Calculations with optB88-vdW in CP2K 2026.2, performed for one candidate at a time, were used to find which of 11 crystals of space group R3m has a density of 3.17 g/cm³, within 0.20 g/cm³.

The mean atomic mass of each candidate is already known and listed below.

| candidate | mean atomic mass (u) |
|---|---|
| HfSeS | 96.51 |
| PtSiSnC | 88.47 |
| GaInSe2 | 85.62 |
| NbSbN2Cl2 | 52.26 |
| Al2PN | 24.74 |
| SiSn3 | 96.05 |
| ZnSiS3 | 37.93 |
| WTeS | 114.50 |
| Ta2NbMoC4 | 74.85 |
| ZrTiGe2O6 | 38.03 |
| Ti2NbMoC4 | 41.58 |

For crystals of space group R3m, earlier results indicate that the density is mostly higher where the mean atomic mass is higher. This served as a guide in the search.

Starting with SiSn3, we obtain a density of 4.86 g/cm³. Being too high, the value calls for a lower mean atomic mass. For Ta2NbMoC4, with 74.85 u, the result is 11.29 g/cm³. This step, to Ta2NbMoC4, went against the rule of thumb, indicating that the mean atomic mass alone does not decide. The search was continued. Next, Al2PN was chosen for its lower mean atomic mass of 24.74 u, since the previous value was too high. It yields 2.69 g/cm³. Following the linear estimate of about 27.54 u for the mean atomic mass, the next candidate was ZnSiS3 (37.93 u), which yields 3.28 g/cm³. With this result within the tolerance, the crystal meets the target of 3.17 g/cm³, and no further candidates were examined.